At which biaxial strain in its plane does the electron affinity of SiP (single layer) come to 4.121 eV, within 0.010 eV? The following runs with PBEsol in VASP 6.6.1 settle this. Runs are limited to -2, -1, 0, +1 and +2 %, and no other setting can be chosen.

At +1 %, the first calculation gives 4.051 eV.
That falls short of the target. To learn which way to move, we run a second calculation at −1 % and obtain 3.915 eV.
Fitting a straight line to the last two runs places the target at about +2.0 %. We take +2 %, the nearest available setting, which yields 4.126 eV.
This meets the target within the tolerance, and the search is complete after three runs.